## The minimum direct gap of crystals that contain arsenic: picking a crystal that meets a target

We are looking for a minimum direct gap of 1.24 eV, within 0.09 eV, among 13 crystals that contain arsenic. The minimum direct gap is calculated for one crystal at a time, with AM05 in SIESTA. The atomic positions and cell shapes were taken from a relaxation with PBE.

The candidates and their known mean atomic mass are as follows.

```
candidate,structure,mean atomic mass (u)
LaAsS3,P2_1/m,62
Al3B2As3P2,R3m,39
Al3Sb2As,P-4m2,67
Li6LaYAs4,P2/m,47
In3AsP2,C222,80
BiAsO4,I4_1/a,58
Al4Ga3As6P,Cm,57
LiBeAs,P4/nmm,30
B3SbAsP,P3m1,43
AlGa4As5,Cm,68
Al5As3P2,R3m,42
Li3AlMo2As2O14,P-1,28
Ga3AlAs4,Cm,67
```

Earlier results for crystals that contain arsenic show that those with a higher mean atomic mass mostly have a smaller minimum direct gap. We use this to guide the choice.

The first candidate is AlGa4As5. Its minimum direct gap comes out as 0.48 eV. Since the result is too low, Al4Ga3As6P comes next. Its mean atomic mass of 57 u is lower. The calculation gives 1.27 eV. That matches the target of 1.24 eV, so the search ends with this crystal.